The task is to find the strain along [001] under uniaxial stress that gives ZnSiS3 (Cc) a minimum direct gap of 2.47 eV. The result may differ from the target by 0.01 eV. Each run uses PBEsol in GPAW. The available settings are limited to -1.5, 0, +1.5 and +3 %.

We begin with a run at +3 %. This gives 2.62 eV.

With the starting setting at the edge of what is available and its result above the target, the search can only proceed in one direction. It moves to +1.5 %, where the calculation returns 2.54 eV.

By a linear estimate, the target lies at about +0.2 %. We take the nearest available setting, 0 %. The result is 2.47 eV.

This is within the tolerance of the target. The search stops here.